To find the isotropic strain at which SiS2 (Ibam) attains a band gap of 2.90 eV, within 0.01 eV, we performed a series of PBE calculations with the unnamed plane-wave code. Since runs are possible only at -5, -1.15, -0.92 and 0 %, the answer is restricted to these values.

An initial calculation at 0 % yields 3.10 eV. With the first run at the edge of the range giving too high a value, the search could continue in one direction only, and the run at -1.15 % then gave 3.05 eV. The straight line defined by the last two results crosses the target at approximately -4.60 %, so the next run was made at -5 %, the nearest available setting. It yields 2.89 eV. The result is thus within the tolerance, and the search concluded after three runs in total.